At which biaxial strain in the (001) plane does the Fermi velocity of NaInO (P4/mmm) reach 5.58 ×10⁵ m/s, within 0.01 ×10⁵ m/s? I ran revTPSS calculations in VASP 6.6.1 to find out. The crystal structures were relaxed with PBE beforehand. The settings we could run are -1.5, -0.75, 0, +0.75 and +1.5 %. Nothing in between was computed.

Starting at 0 % gives 5.42 ×10⁵ m/s.

Below target. To see which way to go, the next run is at -1.5 %, with 5.58 ×10⁵ m/s. Close enough to the target of 5.58 ×10⁵ m/s. Done after two runs.